Goal: among 12 crystals that contain gallium, one with a basal-plane lattice thermal conductivity at 300 K of 50 W/(m K), within 4 W/(m K). Candidates run one by one with PET-OMat-S in UPET.

Candidates and their known mean atomic mass:

| candidate | structure | mean atomic mass (u) |
|---|---|---|
| AlGaIn2N4 | I-4 | 48 |
| GaCuHg2Te4 | I-4 | 131 |
| GaAgO2 | R-3m | 52 |
| GaCuHg2S4 | I-4 | 83 |
| Ga4SbAs2P | R3m | 73 |
| GaAlAs2 | R3m | 62 |
| AlGa2InP4 | I-42m | 51 |
| AlGa7N8 | P3m1 | 39 |
| GaCuHg2Se4 | I-4 | 106 |
| GaInN2 | P-4m2 | 53 |
| GaCuSe2 | I-42d | 73 |
| ScAl2GaN4 | R-3m | 28 |

For crystals that contain gallium, earlier results link a higher mean atomic mass mostly to a lower basal-plane lattice thermal conductivity at 300 K, which guides the next choice. Start with Ga4SbAs2P. Its basal-plane lattice thermal conductivity at 300 K is 17 W/(m K). The value lies below the target, and a candidate with a lower mean atomic mass is taken: AlGaIn2N4 (48 u), which gives 50 W/(m K). It is within tolerance, so this is the crystal sought.